This search asks which pressure gives Sn2SeS3 (P3m1) a mean nearest-neighbour distance of 2.605 Å, within 0.001 Å. The calculations are done with PBE+D3(BJ) in the unnamed plane-wave code. Runs can be done at 0, 0.5, 1 and 1.5 GPa, but not at any setting in between or beyond.

The first run, at 0 GPa, gives 2.613 Å. The current result is too high. Given that pressure usually brings the atoms closer together, the setting 0.5 GPa is the sensible next step, and it yields 2.609 Å. Drawing a straight line through the last two points puts the target near 1.00 GPa, so we run at 1 GPa, the closest setting available, and get 2.606 Å. This result is close enough, so no further runs are needed.